The question is which of 12 crystals of three elements has a density of 7.46 g/cm³, within 0.20 g/cm³. We calculate the density one candidate at a time, with PET-OMat-S in UPET. The following table shows the mean atomic mass, which is known for every candidate.

| candidate | structure | mean atomic mass (u) |
|---|---|---|
| RbTaBr3 | P6_3/mmc | 101.2 |
| SiGe2Sn | P31m | 73.0 |
| ZrSn3O8 | P-4m2 | 47.9 |
| ZrCrRu2 | P4/mmm | 86.3 |
| CoRu3Mo3 | R3m | 92.9 |
| MgZnSi | half-Heusler | 39.3 |
| Zr2Ti3N5 | R-3m | 39.6 |
| MgGa6Co6 | P6/mmm | 61.2 |
| NiPtGe2 | Pmc2_1 | 99.8 |
| TiPtGe | half-Heusler | 105.2 |
| Sc5Ga2N7 | R-3m | 33.0 |
| Zn2PbN2 | P2/m | 73.2 |

For crystals of three elements, earlier results suggest that where the mean atomic mass is higher, the density is mostly higher as well. That points us toward the next candidate.

We start with Sc5Ga2N7, which gives 4.97 g/cm³. Too low. The next candidate, MgGa6Co6, has a higher mean atomic mass of 61.2 u and gives 7.57 g/cm³. So this is the crystal in question, and no further candidates need to be checked.